Looking for a change in volume per atom of 3.5 % within 0.1 % among 11 fluorine-doped crystals that contain oxygen, calculating one candidate at a time with PBEsol in GPAW. For a start, here is the distance to the site's neighbours of each candidate from earlier calculations.

```
candidate,crystal structure,defect,mean distance to neighbours (Å)
MgZn5O6,P3m1,"F-doped, cell of 36 atoms",2.173
Zn4SiGeO8,P3m1,"F-doped, cell of 28 atoms",1.674
Ge2N2O,Cmc2_1,"F-doped, cell of 30 atoms",1.957
SnSiO4,Cmmm,"F-doped, cell of 24 atoms",1.762
Pt2GeCO2,Pc,"F-doped, cell of 24 atoms",1.891
W3MoO12,P4,"F-doped, cell of 32 atoms",2.004
GeO2,rutile,"F-doped, cell of 24 atoms",2.078
ScAlCu2O4,P-3m1,"F-doped, cell of 32 atoms",1.943
Ba3Zr2O7,I4/mmm,"F-doped, cell of 24 atoms",2.324
MgZn4O5,Cm,"F-doped, cell of 30 atoms",2.173
ZnO,I4/mmm,"F-doped, −0.8% biaxial strain in the (001) plane, cell of 32 atoms",2.236
```

Among fluorine-doped crystals that contain oxygen, a larger distance to the site's neighbours mostly goes with a smaller change in volume per atom in earlier results. We use that to guide the choice. The first run is F-doped SnSiO4, giving 3.1 %. That falls short. Trying a smaller distance to the site's neighbours with F-doped Zn4SiGeO8 (1.674 Å) gives 3.4 %. That matches 3.5 % within the tolerance, so this is our crystal.